We have 11 crystals that contain germanium. We want one with a refractive index of 2.120, give or take 0.020. Each candidate is calculated separately with r2SCAN in the unnamed code.

From earlier calculations, we already know the band gap of each candidate. Here they are.

| candidate | structure | band gap (eV) |
|---|---|---|
| SiGeSn2O8 | I-4m2 | 2.517 |
| GeO2 | P3_121 | 4.216 |
| Cd2SiGeO6 | R3 | 2.729 |
| Zr2Si3GeO12 | P2 | 4.997 |
| Si2GeN4 | I-42d | 3.909 |
| Hf3GeO8 | Immm | 2.938 |
| HfGe3O8 | P-42m | 2.477 |
| TiGeO4 | F-43m | 4.874 |
| Ga2SiGeO7 | Cm | 3.574 |
| Si3GeO8 | C2/m | 4.901 |
| TiGeO4 | P6_3mc | 4.852 |

Among crystals that contain germanium, earlier results link the two properties. A larger band gap mostly comes with a lower refractive index. That guides the next choice.

We start with Si3GeO8. The result is 1.851.

That is too low. So we want a crystal whose band gap is smaller. We take Ga2SiGeO7, with a band gap of 3.574 eV. It gives 1.822.

The rule of thumb fails for Ga2SiGeO7. Its result is further from the target. The band gap is only part of the picture. We fell short. So we pick HfGe3O8, which has a smaller band gap of 2.477 eV. The result is 2.122.

That result falls inside the tolerance. The search ends here with this crystal, after three runs.